To find the biaxial strain in the (0001) plane at which NbN (NiAs type) had a density of 8.198 g/cm³, within 0.020 g/cm³, a series of r2SCAN calculations was run in the unnamed code. The calculations were restricted to the settings -1, 0, +1 and +2 %, and no other values were accessible.

The first run, at 0 %, gave 8.332 g/cm³. At this stage the result was too high. It is known that stretching a crystal usually lowers its density, so the search moved to +2 %. There the value was 8.086 g/cm³. Drawing a straight line through the last two results placed the target near +1.1 %. The closest setting available was +1 %, and it gave 8.207 g/cm³. The search was therefore finished, having reached 8.198 g/cm³ within the tolerance.